The task is to find, among 11 crystals with the rock-salt structure, a crystal whose minimum direct gap is 5.0 eV within 0.1 eV. Each candidate is computed in turn with WC in FLEUR MaX-R8.1. The crystal structures used here had previously been relaxed with PBE.

Already available for each candidate is its mean atomic mass, as listed here.

```
candidate  mean atomic mass (u)
KF                         29.0
NaCl                       29.2
KBr                        59.5
MgTe                       76.0
LiH                         4.0
GeTe                      100.1
KCl                        37.3
TlF                       111.7
LiBr                       43.4
AlN                        20.5
MgSe                       51.6
```

To guide the choice, we use a trend from earlier results for crystals with the rock-salt structure: those with a higher mean atomic mass mostly have a smaller minimum direct gap.

A first calculation on KF returns 6.0 eV.

To bring the result down, the search picks a crystal with a higher mean atomic mass: LiBr (43.4 u). It gives 4.7 eV.

The last two results, joined by a straight line, point to a mean atomic mass of about 40.1 u. Nearest among those left is KCl (37.3 u), which yields 5.0 eV.

This is the crystal we were looking for, so the search ends.